Among 13 sheets that contain hafnium, one is sought whose ionisation energy is 5.447 eV within 0.030 eV. Calculations with PBE+D3(BJ) in GPAW are run on one candidate after another.

We have the band gap for all candidates from earlier calculations. They are listed here.

| candidate | form | band gap (eV) |
|---|---|---|
| HfS2 | 5 layers | 1.002 |
| HfSe2 | 5 layers | 0.336 |
| ZrHf2Se2S4 | 2 layers | 0.720 |
| ZrHf2SeS5 | single layer | 0.905 |
| HfSeS | parallel, S over Hf | 0.566 |
| HfSn3S8 | 2 layers | 0.814 |
| Hf4PtSe2S8 | single layer | 0.852 |
| Hf2TiSe6 | single layer | 0.000 |
| ZrHf2Ti2S10 | single layer | 0.600 |
| ZrHf2Se4S2 | single layer | 0.594 |
| ZrHf3Se7S | 2 layers | 0.400 |
| Hf4Se3S5 | 3 layers | 0.724 |
| Hf4Se5S3 | single layer | 0.623 |

Among sheets that contain hafnium, a larger band gap has mostly gone with a higher ionisation energy in earlier results. That guides the choice here.

Candidate one is Hf4Se3S5, which gives 5.881 eV.

The result is too high. We move to ZrHf3Se7S, whose band gap is smaller at 0.400 eV, and get 5.543 eV.

The linear estimate is a band gap of about 0.308 eV. HfSe2, whose band gap is 0.336 eV, comes nearest and gives 5.434 eV.

That matches 5.447 eV within the tolerance, so this is our crystal.